### Locating the thickness of a film with (11-20) faces at which Zn4TeSe2S (P3m1) attains a given ionisation energy

We sought the thickness of a film with (11-20) faces at which the ionisation energy of Zn4TeSe2S (P3m1) reaches 5.696 eV to within 0.030 eV, using PBE calculations in Quantum ESPRESSO. Runs are available at 4.1, 6.1, 8.2 and 10.2 Å and at no other settings.

We began at 8.2 Å, which yielded 5.567 eV.

With the value too low and only one run available, the direction was uncertain, so a second calculation was carried out at 4.1 Å. It gave 5.936 eV.

With the target bracketed by the runs at 4.1 Å and 8.2 Å, the next point was taken at 6.1 Å, giving 5.708 eV.

The result is within the tolerance, and no further runs were needed. In total the search took three runs.